We determine the strain along [001] under uniaxial stress at which the density of BaSrMgReO6 (F-43m) reaches 6.662 g/cm³, within 0.004 g/cm³, using PBE calculations in VASP 6.6.1. Calculations are available only at -1.5, -0.75, 0, +0.75 and +1.5 %.

A first run at 0 % returns 6.692 g/cm³.

It is known that stretching a crystal usually lowers its density. As the result was too high, the search moved to +0.75 % and obtained 6.671 g/cm³.

The change went the right way but fell short. Continuing to +1.5 % gives 6.650 g/cm³.

The search ends unsuccessfully: +0.75 % and +1.5 % are neighbours whose results enclose 6.662 g/cm³, yet both miss the tolerance. Interpolating linearly gives about +1.07 %. Of the two, +0.75 % is closer, at 6.671 g/cm³.